The pressure at which the lattice parameter a of PbSb2O6 (P-31m) reaches 5.3133 Å within 0.0030 Å is sought. It is determined by PBEsol calculations with VASP 6.6.1. Calculations can be carried out only at 0, 3, 6 and 12 GPa.

A first run is made at 0 GPa, giving 5.3344 Å. It is known that pressure usually shortens the lattice parameters. With the current value too high, 3 GPa was therefore chosen next, and 5.3129 Å was obtained. Since the target is reached within the tolerance, the search is complete.